We look for the share of S replaced by Se that gives LiGaS2 (I-42d) a Young's modulus of 42.99 GPa, within 0.50 GPa, using SevenNet-l3i5+D3(BJ) calculations in SevenNet 0.13.0. The available runs cover 25, 50, 75 and 100 % and nothing in between.

The first run, at 100 %, gives 40.44 GPa. With the first run at an extreme setting already falling short, the search can move in one direction only. It continues with 75 % and obtains 43.20 GPa. The value meets the target of 42.99 GPa within the tolerance. The search is complete after two runs. Exactly 42.99 GPa would lie at about 76.9 %, judging by interpolation between the runs.